We determine, with PBEsol+D3 in GPAW 26.7.0, the biaxial strain in its plane at which Sb2Se3 (single layer) attains an electron affinity of 4.52 eV to within 0.02 eV. The calculations use structures previously relaxed with PBE. Calculations are available only at -2, -1, 0, +1 and +2 %.

The run at +1 % returns 4.44 eV. This is too low, and one run does not show the direction, so a second run follows at -1 %. It gives 4.27 eV.

A linear estimate from the last two runs points to about +1.9 %. We run the nearest setting, +2 %, and obtain 4.52 eV. This is within tolerance of the target, and no further runs are needed.

The complete sequence of runs is given in the following table.

| strain (%) | electron affinity (eV) |
|---|---|
| 1 | 4.44 |
| -1 | 4.27 |
| 2 | 4.52 |